Thickness of a film with (110) faces as a handle on the electron affinity of ScN (rock salt)

At which thickness of a film with (110) faces does the electron affinity of ScN (rock salt) reach 2.911 eV, to within 0.030 eV? We answer this with PBE calculations in VASP 6.6.1. Keep in mind that runs can be done only at 6.4, 9.6, 12.8 and 16 Å.

The first run, at 16 Å, gives 3.224 eV. Starting from an extreme setting gave a value that is too high. That leaves settings on one side only, and the next run, with 12.8 Å, gives 3.120 eV. That moved toward the target but not far enough. The next run, at 6.4 Å, gives 2.529 eV. With the target between the results at 6.4 Å and 12.8 Å, we choose 9.6 Å next and obtain 2.920 eV. That is close enough to the target of 2.911 eV, and the search stops.